At what thickness of a film with (10-10) faces does the minimum direct gap of ZnSe (wurtzite) reach 2.371 eV, within 0.030 eV? We answer this with r2SCAN calculations in GPAW 26.7.0. The calculations can be done at 3.5, 6.9, 10.4 and 13.8 Å. No other settings are available.

The first try is at 3.5 Å, and it gives 2.812 eV. Since the first setting was at the end of the list and gave a value that is too high, the remaining settings all lie on one side. We take 6.9 Å. The result is 2.389 eV. That falls within the tolerance. We are done after two runs.